We want to find the strain along [0001] under uniaxial stress at which Li8PbO6 (R-3) has a volume per atom of 9.199 Å³, give or take 0.008 Å³. To get there we run PBEsol calculations in VASP. The settings we can run are -1.6, -0.8, 0, +0.8 and +1.6 %, and those are the only ones available to us.

The first run is at 0 %, and it gives 9.224 Å³.

Here the physics tells us where to go: stretching a crystal usually gives it more volume. Our value is too high, so we step to -0.8 % and get 9.184 Å³. The target lies between the results for -0.8 % and 0 %, which are neighbouring settings, but neither result is within the tolerance. The closest is -0.8 %, with 9.184 Å³. A straight line between the two results reaches 9.199 Å³ at about -0.50 %.